At what strain along [010] under uniaxial stress does the uniaxial stress of Mo4Te6SeS (Pm) reach -1.53 GPa, within 0.10 GPa? This is determined by calculations with PBE+D3(BJ) in VASP 6.6.1. Only the settings -1, -0.5, +0.5 and +1 % are available for runs.

The first run, at +0.5 %, gives 0.69 GPa. The value obtained is too high. Physically, more stretching needs more tensile stress. The search accordingly proceeds to -0.5 %, with a result of -0.73 GPa.

From a straight line through the last two points, about -1.06 % is expected to meet the target. The nearest setting is -1 %, and it gives -1.49 GPa. This value meets the tolerance, and no further runs are needed.